# Sr2NiIrO6 (I4/m): mean nearest-neighbour distance against pressure

At what pressure does the mean nearest-neighbour distance of Sr2NiIrO6 (I4/m) reach 2.0549 Å, within 0.0030 Å? To be settled by MACE-MPA-0 calculations in MACE. Possible settings for the runs: 0, 4, 8, 12 and 16 GPa only.

The first calculation, at 0 GPa, comes out at 2.0945 Å. The result is too high, and pressure usually brings the atoms closer together. Moved to 4 GPa accordingly, which gives 2.0798 Å. A straight line through the last two runs reaches the target at about 10.8 GPa. Nearest available setting is 12 GPa, which gives 2.0546 Å. Inside the tolerance, so search finished. Total: three runs.